### The pressure at which Ba2NbSnO6 (P4/mmm) reaches the wanted volume per atom

The volume per atom of Ba2NbSnO6 (P4/mmm) should come to 14.23 Å³, within 0.10 Å³. I searched for the pressure that does this, using PBEsol in SIESTA 5.4.2. Keep in mind that the settings are limited to 0, 5, 10 and 15 GPa.

The starting point was 10 GPa, which gave 13.42 Å³.

The value is too low. From physics, pressure lowers the volume per atom. So the next run uses 5 GPa. The result is 13.88 Å³.

Drawing a straight line through the last two points gives about 1.2 GPa. The closest I could run was 0 GPa, which gave 14.46 Å³.

0 GPa and 5 GPa are neighbours among the settings. The target of 14.23 Å³ lies between their results, but neither is within the tolerance. The closest is 0 GPa, with 14.46 Å³. A straight line between the two reaches the target at about 2.0 GPa.